# A search among films with (010) faces for a prescribed surface energy

The target is a surface energy of 2.003 J/m² ± 0.080 J/m². Among 17 films with (010) faces, candidates are calculated one by one using PET-OMat-S+D3(BJ) (UPET 0.3.1). Previously calculated mean nearest-neighbour distances for all candidates are as follows.

```
candidate        crystal structure    film  mean nearest-neighbour distance (Å)
SrSiN2(010)                 P2_1/c  10.9 Å                                1.912
Y2AlGaN4(010)                   Cm   5.2 Å                                1.964
MgSn2O3(010)                P2_1/m   4.0 Å                                2.062
ZnGeN2(010)                 Pna2_1   9.7 Å                                1.873
AlGaInSb3(010)                Imm2   6.7 Å                                2.711
CaZrS3(010)                   Pnma   3.7 Å                                2.458
Zn5Te2SeS2(010)               Imm2   8.2 Å                                2.417
B5P3N2(010)                   Imm2   7.4 Å                                1.684
TaNbP2(010)                   Imm2  10.0 Å                                2.475
HfSiO4(010)                   Cmmm   6.5 Å                                1.828
Sr2HfO4(010)                  Pbam  15.5 Å                                2.187
AlB3As2P2(010)                  Cm   6.8 Å                                2.025
Li2ScBiS4(010)                C2/m   7.6 Å                                2.427
Ge2SiN4(010)                P2_1/m   7.6 Å                                1.745
Al2BAs3(010)                  Imm2  17.1 Å                                2.222
AlGa3As2P2(010)                 Cm   7.9 Å                                2.371
Ga3As2P(010)                  Imm2  18.0 Å                                2.393
```

Candidates are ordered using a trend found earlier for films with (010) faces, in which a larger mean nearest-neighbour distance mostly goes with a lower surface energy.

Initial candidate: Ga3As2P(010), with 0.827 J/m². The result is too low. Next is a crystal with a smaller mean nearest-neighbour distance: Y2AlGaN4(010), with 1.964 Å. It gives 1.258 J/m². The value falls short of the target. B5P3N2(010), whose mean nearest-neighbour distance is smaller at 1.684 Å, is calculated next. It gives 2.260 J/m². A straight line through the last two results places the target at a mean nearest-neighbour distance of about 1.756 Å. The closest remaining candidate is Ge2SiN4(010) (1.745 Å), which gives 2.494 J/m². The value for Ge2SiN4(010) does not follow the expected dependence on mean nearest-neighbour distance. The search proceeds with the remaining candidates. The next candidate, SrSiN2(010), has a larger mean nearest-neighbour distance of 1.912 Å, chosen because the last result was too high. Its result is 1.841 J/m². From a linear fit to the last two results, the target corresponds to a mean nearest-neighbour distance near 1.871 Å. ZnGeN2(010), at 1.873 Å, is calculated next: 1.999 J/m². This crystal is therefore identified as the one sought, and no further candidates are examined.